**Matching a set minimum direct gap within crystals that contain gallium**

The search covers 11 crystals that contain gallium and seeks a minimum direct gap of 2.242 eV, within 0.100 eV, using G0W0@PBEsol in VASP for one candidate after another. A separate method, LDA, supplies the relaxed crystal structures used here.

Below, the table shows the mean atomic mass of each candidate, available beforehand.

```
candidate   structure  mean atomic mass (u)
GaAlAs2         P-4m2                 61.64
GaInCu2O4        P2/m                 46.95
GaAlSb2         P-4m2                 85.06
Ga4AsP3         P-4m2                 55.84
GaIn2P3          Imm2                 65.38
GaAlN2          P-4m2                 31.18
GaAlP2          P-4m2                 39.66
Ga3SbAsP         Imm2                 72.80
ScAlGaInO6         R3                 35.25
GaIn2N3         P-3m1                 56.90
AlGa2N3          P3m1                 34.74
```

Earlier results for crystals that contain gallium show that those with a higher mean atomic mass mostly have a smaller minimum direct gap. This guides the choice of candidates.

A calculation for GaAlAs2, the first candidate, gives a minimum direct gap of 1.898 eV. Too low. A candidate with a lower mean atomic mass follows, namely GaIn2N3 at 56.90 u, and yields 1.546 eV. The result for GaIn2N3 moves away from the target, against the rule of thumb, so the mean atomic mass does not settle the matter alone. Since the value lies below the target, the search picks GaInCu2O4, whose mean atomic mass of 46.95 u is lower. It gives 1.935 eV. By a linear estimate, the target corresponds to a mean atomic mass of about 39.10 u. Of the candidates left, GaAlP2 with 39.66 u comes closest and returns 2.244 eV. GaAlP2 meets the target with 2.244 eV, after four runs.